**Biaxial strain in the (010) plane required for a target in-plane stress in Hf2SiSnO8 (Cmm2)**

Calculations with MACE-MPA-0 in MACE 0.3.16 are used to find the biaxial strain in the (010) plane at which Hf2SiSnO8 (Cmm2) has an in-plane stress of −8.35 GPa, within 0.80 GPa. Runs are restricted to -1.5, -0.75, +0.75 and +1.5 %.

A value of 3.62 GPa results from the initial run at +0.75 %.

Because more stretching needs more tensile stress, and the value so far is too high, the search was moved to −1.5 %. A value of −8.21 GPa was found.

This lies within the tolerance of the target, and the search is stopped here.